**Setting the band gap of AlGa6Sb7 (Imm2) by adjusting the pressure**

I search for the pressure at which the band gap of AlGa6Sb7 (Imm2) comes to 0.598 eV, accepting a deviation of 0.020 eV. Each run is a PBEsol calculation in VASP. For the calculations, I am limited to 0, 1.5, 3 and 6 GPa.

My first calculation is at 0 GPa, and the result is 0.182 eV. I began with the setting at the end of the range. The value there is too low, so the remaining candidates all lie on one side, and I continue with 1.5 GPa, which gives 0.369 eV. The straight line through the last two runs crosses the target at about 3.3 GPa. I therefore calculate at 3 GPa, the nearest setting, which yields 0.493 eV. The last step went the right way but not far enough, so I go on to 6 GPa. It gives 0.586 eV. I am now within the tolerance of the target and stop after four runs.